## Screening crystals that contain magnesium by longitudinal speed of sound

The task is to find which of 10 crystals that contain magnesium has a longitudinal speed of sound of 3.726 km/s, within 0.100 km/s. The longitudinal speed of sound is calculated for one candidate at a time, with MACE-MPA-0 in MACE.

Known values of the mean atomic mass for the candidates are these.

| candidate | structure | mean atomic mass (u) |
|---|---|---|
| Mg2ZnCd3Te2Se4 | Cm | 85.19 |
| MgZn4CdO6 | P3m1 | 41.19 |
| Mg2Co3Pd3C2 | P-4m2 | 56.87 |
| Mg2WMoH4O10 | P1 | 27.36 |
| MgNb2O6 | Cmmm | 34.01 |
| MgZn3Si4N8 | P1 | 27.80 |
| Mg4ZnHg3Te6Se2 | Cm | 105.49 |
| MgCdSn2O6 | Cm | 47.01 |
| MgZn3Se4 | Pm | 67.04 |
| Mg4HfSnO8 | C2/m | 37.32 |

Earlier results cover crystals that contain magnesium. In them, a lower longitudinal speed of sound usually accompanies a higher mean atomic mass. That trend guides which candidate comes next.

The opening candidate is MgZn4CdO6, with a result of 5.540 km/s.

The result is too high. Next comes MgZn3Se4, with a higher mean atomic mass of 67.04 u. Its value is 4.252 km/s.

Drawn straight through the last two results, the line meets the target near 77.60 u in mean atomic mass. Mg2ZnCd3Te2Se4 comes nearest of the rest, at 85.19 u. The value is 3.657 km/s.

This is the crystal sought. The search is complete.